Finding the strain along [001] under uniaxial stress at which ZrTi3O8 (P-4m2) reaches a given volume per atom

At what strain along [001] under uniaxial stress does the volume per atom of ZrTi3O8 (P-4m2) reach 12.04 Å³, to within 0.02 Å³? We answer this with calculations using rigid-ion Morse in LAMMPS 22 Jul 2025. The setting cannot be varied freely here, because results can be obtained at -3, -1.5, 0, +1.5 and +3 % and at no other values.

The first run, at 0 %, gives 12.22 Å³.

At this stage the value is too high. It is known that stretching a crystal usually gives it more volume, and so the setting -1.5 % should bring the value closer to the target. The run gives 12.13 Å³.

Drawing a straight line through the last two results, we expect the target near -3.0 %. We therefore run at -3 %, the closest setting available, and obtain 12.04 Å³.

The result lies within the tolerance, and the search for 12.04 Å³ is complete after three runs.